## A search among crystals that contain hafnium for a given Debye temperature

Among 10 crystals that contain hafnium, one with a Debye temperature of 522.71 K (tolerance 9.00 K) is sought. Candidates are calculated one after the other with SevenNet-l3i5+D3(BJ) in SevenNet. For all candidates, the mean atomic mass is known in advance. The values are as follows.

```
candidate    structure  mean atomic mass (u)
RbHf2AlS5O        Amm2                    65
Ca4Hf3SnO12        P-1                    50
BaLa2HfO6       P2_1/c                    69
RbHf2AlSO5        Pmmm                    58
HfSiC2            P3m1                    58
Hf2SiSnO8          P-1                    53
SrHf2PbO6         Pmm2                    75
HfTi3Se8            P1                    79
Hf2SiGeO8          I-4                    49
HfSiSn2O8         Cmm2                    48
```

The choice of candidates is guided by earlier results for crystals that contain hafnium, in which a higher mean atomic mass mostly came with a lower Debye temperature.

A first calculation, for RbHf2AlSO5, yields 446.74 K.

That is below the target, so we choose Ca4Hf3SnO12, whose mean atomic mass of 50 u is lower. It gives 518.78 K.

This is the crystal that was looked for, so the search ends here.